For LaLuO3 (P3m1), the aim is to find the biaxial strain in the (0001) plane at which the band gap comes to 6.051 eV, within 0.003 eV, using HSE06@PBE calculations in GPAW 26.7.0. The crystal structures had been relaxed beforehand with PBE. Only the settings -1.2, 0, +1.2 and +2.4 % were available for the runs.

A first run is made at 0 % and gives 6.045 eV.

The value is too low. Which way to move is not yet known from one run, so +1.2 % is tried next and gives 5.990 eV.

Moving away from the target means the other side must be tried, so a run is made at −1.2 %, which yields 6.052 eV.

The tolerance is satisfied at this point, which concludes the search.

Interpolating between the runs gives about −1.03 % as the setting for exactly 6.051 eV.